Working out the strain along [100] under uniaxial stress needed for a given uniaxial stress in MnFeNi2P2 (Pmn2_1)

We wanted to find the strain along [100] under uniaxial stress at which MnFeNi2P2 (Pmn2_1) had a uniaxial stress of 3.4 GPa, give or take 0.3 GPa. For that we ran PET-OMat-S in UPET. Only the settings -2, -1, +1 and +2 % are admissible for the calculations.

The first run, at −1 %, gave −1.6 GPa. Since more stretching needs more tensile stress, and our value was too low, we went to +1 % next. It came out at 1.6 GPa.

The linear estimate from the last two runs put the target at about +2.1 %, so we went to +2 %, the nearest available setting. That gave 3.3 GPa. This result was close enough to the target of 3.4 GPa, and the search ended after three runs.

For reference, this is every run we made, listed in the order we made them.

| strain (%) | uniaxial stress (GPa) |
|---|---|
| −1 | −1.6 |
| 1 | 1.6 |
| 2 | 3.3 |